Out of 14 crystals that contain gallium, we want the one with a band gap of 1.417 eV, within 0.100 eV. Calculations use PBEsol in the unnamed code and treat one candidate at a time. For each candidate we already have the mean atomic mass, which is shown here.

| candidate | mean atomic mass (u) |
|---|---|
| MnGaNi2 (Heusler) | 60.51 |
| YGaN2 (R-3m) | 46.66 |
| GaInAg2Te4 (I-4) | 113.84 |
| Al2Ga4Sb3As3 (P3m1) | 76.91 |
| Lu4ScAl2GaO12 (R3) | 53.03 |
| Ga2Cu2SeS3 (C2) | 55.21 |
| ZnGaAsS (R3m) | 60.52 |
| GaAgSe2 (P3m1) | 83.88 |
| Ga3Sb2P (P3m1) | 80.61 |
| GaFe2BiO6 (R3) | 48.64 |
| Ga3InSbAs3 (Cm) | 83.81 |
| TaGaO4 (C2/m) | 52.44 |
| Ba3Ga2O6 (I4/mmm) | 58.86 |
| Ga2SbP (I-42d) | 73.05 |

Earlier results for crystals that contain gallium show that those with a higher mean atomic mass mostly have a smaller band gap. We use this to decide which candidate to try next. The first calculation, for GaFe2BiO6, gives 0.000 eV. The result is below target, so YGaN2, with a lower mean atomic mass of 46.66 u, is next. It gives 1.437 eV. This is the crystal that meets the target of 1.417 eV, so the search is complete.